The formation energy of crystals that contain vanadium: a targeted search

We look for a crystal among 14 crystals that contain vanadium whose formation energy is -0.997 eV/atom, to within 0.030 eV/atom. Each candidate is calculated separately with MACE-MPA-0, using MACE 0.3.16. We begin from values obtained in earlier calculations. The mean nearest-neighbour distance of each candidate is shown below.

| candidate | mean nearest-neighbour distance (Å) |
|---|---|
| VMoSiGe3 (Cm) | 2.62 |
| V4Fe7RhSi4 (P-43m) | 2.41 |
| Nb3VN4 (P-6m2) | 2.19 |
| Nb2VCN2 (Immm) | 2.13 |
| V3Al3N8 (P-6) | 1.80 |
| V3Cu3Sn2 (P-6m2) | 2.59 |
| Ta2V2CN3 (Fmm2) | 2.13 |
| TaVCo6 (P-6m2) | 2.48 |
| Nb4VAlN6 (P3m1) | 2.13 |
| TiVMoN3 (P3m1) | 2.10 |
| Ti3VS8 (Immm) | 2.35 |
| VAlAs2Br2 (I-4m2) | 2.52 |
| TiVB2 (P4/mmm) | 2.20 |
| HfVCoSi2 (I-4m2) | 2.44 |

To guide the choice, we rely on a trend seen in earlier results for crystals that contain vanadium: where the mean nearest-neighbour distance is larger, the formation energy is mostly higher as well.

We begin with V3Cu3Sn2. Result: 0.053 eV/atom. Since we are above the target, we move to a smaller mean nearest-neighbour distance. TiVMoN3, at 2.10 Å, gives -0.993 eV/atom. Hence this crystal is the one we set out to find, and the search ends.